The target is a volume per atom of 13.723 Å³ for AlCuPt2 (P4/mmm), within 0.009 Å³, and the variable to adjust is the strain along [110] under uniaxial stress. Each run was a calculation with PBEsol in SIESTA. For this part of the report, the only settings that could be modelled were -1.5, 0, +1.5 and +3 %.

A first run was made at 0 %, and the result is 13.651 Å³. It is known that stretching a crystal usually gives it more volume. As the result up to this point was too low, this pointed towards +3 %, which gave 13.775 Å³. A straight line through the last two runs reaches the target at about +1.7 %. The nearest available setting is +1.5 %, which gives 13.720 Å³. As this falls within the tolerance, no further runs were needed.

All the calculations mentioned so far are collected in the table below, in chronological order.

| strain (%) | volume per atom (Å³) |
|---|---|
| 0 | 13.651 |
| 3 | 13.775 |
| 1.5 | 13.720 |